Finding the share of Re replaced by Os that gives Re (hcp) a chosen Young's modulus

Using UPET with PET-OMAD-S, we search for the share of Re replaced by Os at which the Young's modulus of Re (hcp) equals 532.18 GPa to within 20.00 GPa. Keep in mind that runs are possible at 0, 12.5, 50, 87.5 and 100 % and at no other settings.

At 87.5 %, the first calculation yields 562.94 GPa. Since the result is too high and one run does not show which way to move, a second run follows at 100 %. It yields 592.32 GPa. The last step went the wrong way, so we try 50 %, on the other side. This gives 481.95 GPa. The search ends without a matching setting. The settings 50 % and 87.5 % are neighbours, and the target of 532.18 GPa lies between their results, but neither result falls within the tolerance. The closer of the two is 87.5 %, with 562.94 GPa. A straight line between the two results would reach the target at about 73 %.